The aim is to find the pressure at which MgAl2GeC (P3m1) has a volume per atom of 15.18 Å³, within 0.05 Å³. Method: PBEsol in GPAW 26.7.0. Runs are possible only at the following settings: 0, 1.5, 3, 4.5 and 6 GPa.

First run: 0 GPa, result 15.41 Å³. So far the result is too high. Because pressure lowers the volume per atom, the search moves to 1.5 GPa, which gives 15.15 Å³. That result is close enough to 15.18 Å³. The search stops after two runs.